The task is to pick, from 10 germanium-doped crystals that contain silicon, a crystal whose substitution energy is 1.262 eV, give or take 0.060 eV. Each candidate is calculated in turn with MACE-MPA-0, using MACE. The table below lists the distance to the site's neighbours of each candidate, known from earlier calculations.

| candidate | crystal structure | defect | mean distance to neighbours (Å) |
|---|---|---|---|
| MnAlCoSi | F-43m | Ge-doped, cell of 32 atoms | 2.4800 |
| V6Ni16Si7 | Fm-3m | Ge-doped, cell of 29 atoms | 2.2767 |
| NbSi2 | I4/mmm | Ge-doped, cell of 27 atoms | 2.7199 |
| MgAl2InSi2 | Pmn2_1 | Ge-doped, cell of 24 atoms | 2.8590 |
| Mo3Si | Pm-3n | Ge-doped, cell of 32 atoms | 2.7773 |
| CuSi2P3 | P3m1 | Ge-doped, cell of 24 atoms | 2.3438 |
| HfPdSi | Pnma | Ge-doped, cell of 24 atoms | 2.7036 |
| SiSnC2 | P3m1 | Ge-doped, cell of 36 atoms | 2.0533 |
| ZnSiAs2 | I-42d | Ge-doped, cell of 32 atoms | 2.4662 |
| Zn2SiSnO6 | P2_1/c | Ge-doped, cell of 40 atoms | 1.9104 |

Earlier calculations on germanium-doped crystals that contain silicon show a trend that guides our choice: crystals of this kind with a larger distance to the site's neighbours mostly have a lower substitution energy.

We start with Ge-doped Zn2SiSnO6, whose substitution energy comes out as 2.763 eV. Since the value exceeds the target, the next candidate should have a larger distance to the site's neighbours. The calculation for Ge-doped ZnSiAs2, whose distance to the site's neighbours is 2.4662 Å, gives 0.137 eV. Joining the last two results with a straight line points to a distance to the site's neighbours near 2.2281 Å. We choose Ge-doped V6Ni16Si7, whose distance to the site's neighbours of 2.2767 Å is closest, and get 1.242 eV. This matches the target of 1.262 eV, so this crystal is the one we were looking for. The search took three runs.